To find a mean nearest-neighbour distance of 1.866 Å, within 0.030 Å, among 13 crystals that contain germanium, we evaluate the candidates one at a time with PET-MAD-S 1.6+D3(BJ) in UPET 0.3.1. We already know the mean atomic mass of every candidate and list it below.

| candidate | structure | mean atomic mass (u) |
|---|---|---|
| Hf2GeN4 | P2_1/m | 69.38 |
| Si2GePb3C6 | P31m | 68.54 |
| Zn4SiGeSn2N8 | P1 | 44.48 |
| Si3Ge3N8 | P-6 | 29.59 |
| TiPtGe | half-Heusler | 105.19 |
| GeSeS | C2/m | 61.22 |
| Ge4SeS7 | P3m1 | 49.49 |
| GeSnS4 | I-4 | 53.26 |
| Ti3GeO8 | C2/m | 28.69 |
| Zn2Cd2SiGeS8 | C2/m | 50.91 |
| GeC | P6_3mc | 42.32 |
| ZrSi4GeN8 | F-43m | 27.73 |
| CdCuAgGeTe4 | C2 | 108.36 |

Among crystals that contain germanium, a higher mean atomic mass mostly goes with a larger mean nearest-neighbour distance, as earlier results show. The search uses this to pick candidates.

A calculation for GeSeS, the first candidate, yields 2.445 Å.

The value lies above the target, and ZrSi4GeN8, with a lower mean atomic mass of 27.73 u, comes next. The calculation yields 1.885 Å.

This crystal fits the target of 1.866 Å, and the search concludes after two runs in total.